Search for a specific volume per atom among crystals that contain boron

The aim was to find, among 12 crystals that contain boron, a crystal whose volume per atom is 37.17 Å³ to within 0.60 Å³. Each candidate was calculated separately using PBE in VASP. The mean atomic mass is already known for all candidates:

```
candidate  structure  mean atomic mass (u)
Ag3B           P-6m2                  83.6
Ba3B2           Immm                  86.7
WBO4          P4/mmm                  43.1
B2Se          P6_3mc                  33.5
LiMgB4        P6/mmm                  12.4
BC            I4_122                  11.4
In2BAs3       I4/mmm                  77.5
Al3B2Sb         Amm2                  37.4
Li2B2C        I4/mmm                   9.5
Na3B          I4/mmm                  19.9
AlIn2B2As      P-4m2                  58.9
Al3BP4          Amm2                  27.0
```

Among crystals that contain boron, a higher mean atomic mass has generally gone together with a larger volume per atom in earlier results. The selection here is guided accordingly.

The first candidate is BC, with a calculated volume per atom of 8.56 Å³. That is too low, so the next candidate should have a higher mean atomic mass: Ag3B, at 83.6 u. It gave 15.27 Å³. The value is too low. Moving to a higher mean atomic mass, the next candidate was Ba3B2, with 86.7 u, and it gave 37.44 Å³. This crystal is accordingly the one that was being looked for, and no further candidates need to be examined.